**ZnCu (CsCl type): biaxial strain in the (110) plane required for a target mean nearest-neighbour distance**

The question is at which biaxial strain in the (110) plane the mean nearest-neighbour distance of ZnCu (CsCl type) reaches 2.4988 Å, within 0.0050 Å. Calculations with SevenNet-l3i5 in SevenNet 0.13.0 answer it. No settings other than -3.6, -2.4, -1.2 and 0 % were accessible to the calculations.

At -3.6 %, the first run yields 2.4710 Å. The value so far is too low. Since stretching a crystal usually moves its atoms apart, the next setting is -2.4 %, which gives 2.5018 Å. With this value inside the tolerance, no further runs are needed. An interpolation between the runs places exactly 2.4988 Å at about -2.52 %.